# Screening of crystals of two elements for a chosen maximum zone-centre phonon frequency without LO shift

This search looks through 13 crystals of two elements for a maximum zone-centre phonon frequency without LO shift of 298 cm⁻¹, within 9 cm⁻¹. I ran MACE-MPA-0 calculations in MACE 0.3.16 for one candidate after another. For each candidate, the mean nearest-neighbour distance from earlier calculations is as follows.

| candidate | structure | mean nearest-neighbour distance (Å) |
|---|---|---|
| Ti3Mo | Fm-3m | 2.7628 |
| Ni7Ru | Fm-3m | 2.5247 |
| NaPb | P4/mmm | 3.4156 |
| HfC | zinc blende | 2.1820 |
| YCd | CsCl type | 3.2502 |
| Al3Cu4 | I4/mmm | 2.5490 |
| CuRu | R-3m | 2.6434 |
| Mg2C | antifluorite | 2.3629 |
| CuRu | C2/m | 2.5127 |
| Al5Co | R-3c | 2.7119 |
| GeB4 | R-3m | 1.8588 |
| CoCu3 | C2/c | 2.4944 |
| Ag3Mo | Fm-3m | 2.8468 |

To choose among the candidates, I rely on earlier results for crystals of two elements, which show that those with a larger mean nearest-neighbour distance mostly have a lower maximum zone-centre phonon frequency without LO shift.

I began with GeB4, whose maximum zone-centre phonon frequency without LO shift I calculated as 776 cm⁻¹. The result is above the target. Next came Ag3Mo, with a larger mean nearest-neighbour distance of 2.8468 Å, which gave 153 cm⁻¹. A straight line through the last two results puts the target at a mean nearest-neighbour distance of about 2.6168 Å. Of the remaining candidates, CuRu (R-3m) comes nearest (2.6434 Å), and it gave 208 cm⁻¹. The two latest results, joined by a straight line, point to a mean nearest-neighbour distance of roughly 2.3106 Å. I chose Mg2C, whose mean nearest-neighbour distance of 2.3629 Å is closest, and got 304 cm⁻¹. That matches the target of 298 cm⁻¹ within the tolerance, so this is the crystal I was after.